At which biaxial strain in the (001) plane does the minimum direct gap of TaNb2VO10 (P-4) reach 2.437 eV, within 0.010 eV? This is answered with PBEsol calculations in Quantum ESPRESSO. The calculations are limited to -3.6, -2.4, -1.2 and 0 %, and no other settings are possible.

The first run, at 0 %, gives 2.170 eV. First run: extreme setting, value too low. Only the settings on one side remain, so -1.2 % comes next. Result: 2.264 eV.

A linear estimate through the two latest runs points to about -3.4 %. Taking the nearest setting, -3.6 %, we obtain 2.432 eV. This is within the tolerance, so the search stops here.